Runs with MS2 in GPAW were used to locate the strain along [0001] under uniaxial stress at which the volume per atom of ZnS (wurtzite) equals 19.623 Å³ to within 0.010 Å³. The set of possible settings is fixed: -0.5, 0, +0.5 and +1 %.

At 0 %, the first calculation gives 19.596 Å³. So far the value is too low. The next setting follows from the fact that stretching a crystal usually gives it more volume, which points to +1 %. Its result is 19.694 Å³. From the last two runs, a linear estimate lands at about +0.28 %. At +0.5 %, the closest setting available, the result is 19.645 Å³. No available setting hits 19.623 Å³ within the tolerance. The target falls between 0 % and +0.5 %, and of these +0.5 % comes closest with 19.645 Å³. Linear interpolation between them puts the target at roughly +0.28 %.